We sought the share of Mg replaced by Sc at which the elastic constant C44 of MgB2 (P6/mmm) reaches 69.1 GPa, within 5.0 GPa. The elastic constant C44 was calculated with PET-OMAD-S in UPET. Only 0, 25, 75 and 100 % are available as settings for the runs.

Starting at 75 %, we obtain 142.6 GPa. The value exceeds the target. A second run at 0 % gives 67.9 GPa. This meets the target within the tolerance. The search required two runs.